### How strain along [0001] under uniaxial stress controls the mean nearest-neighbour distance of Mg2ZnO3 (P-3m1)

For Mg2ZnO3 (P-3m1), the mean nearest-neighbour distance depends on strain along [0001] under uniaxial stress. Which value gives 2.098 Å, within 0.001 Å? Rigid-ion Morse calculations in LAMMPS decide. Each run must use one of the listed settings. These are -3, -2, -1 and 0 %.

Run one is at 0 %. It yields 2.104 Å.

Here the result is too high. It is known that stretching a crystal usually moves its atoms apart. Following this, we try −2 %. It yields 2.098 Å.

It meets the tolerance. In total the search took two runs.